# Finding a target ionisation energy among films with (11-20) faces

Candidates: 12 films with (11-20) faces. Target: an ionisation energy of 6.864 eV, within 0.100 eV. Method PBEsol, code unnamed, one candidate per run.

From earlier calculations, the mean nearest-neighbour distance values are as follows.

| candidate | crystal structure | film | mean nearest-neighbour distance (Å) |
|---|---|---|---|
| Al2In2P3N(11-20) | P3m1 | 7.7 Å | 2.2510 |
| NaBiO3(11-20) | R-3 | 8.4 Å | 2.1164 |
| NaNbO3(11-20) | R3c | 8.2 Å | 1.9435 |
| KYF4(11-20) | R-3m | 8.1 Å | 2.2367 |
| GaAlAs2(11-20) | R3m | 10.0 Å | 2.4371 |
| CdHg4Te4Se(11-20) | R3m | 6.8 Å | 2.7237 |
| Zn3Hg2SeS4(11-20) | R3m | 4.0 Å | 2.3103 |
| Hf2CoCuGe2(11-20) | R3m | 4.1 Å | 2.3949 |
| Be2CdHgS4(11-20) | P3m1 | 3.7 Å | 2.1697 |
| KBrO3(11-20) | R3m | 17.8 Å | 1.8913 |
| K4ZnP2(11-20) | R-3m | 11.2 Å | 2.7468 |
| ZnS(11-20) | R3m | 7.6 Å | 2.2600 |

The choice follows a trend seen in earlier results for films with (11-20) faces: where the mean nearest-neighbour distance is larger, the ionisation energy is mostly lower.

First calculated: Be2CdHgS4(11-20), at 6.104 eV.

The result falls short of the target. Next is a crystal with a smaller mean nearest-neighbour distance, NaNbO3(11-20) (1.9435 Å), which gives 7.157 eV.

To bring the value down, NaBiO3(11-20) is taken next, with a larger mean nearest-neighbour distance of 2.1164 Å. It gives 6.881 eV.

The target value 6.864 eV is met by this crystal, and the search stops.